For MgAlGaO4 (Imma), the biaxial strain in the (001) plane is sought at which the minimum direct gap equals 7.166 eV to within 0.030 eV. The calculations employ GLLB-SC and were run in GPAW 26.7.0. Before the present calculations, PBEsol had been used to relax the crystal structures. Calculations can be carried out only at the following settings: -1.5, 0, +1.5 and +3 %.

The initial run was made at 0 % and produced 6.948 eV. This value is too low, and a single run does not show in which direction to proceed. A second run was therefore made at -1.5 %, giving 7.161 eV. The result is within the tolerance, so no further runs are required.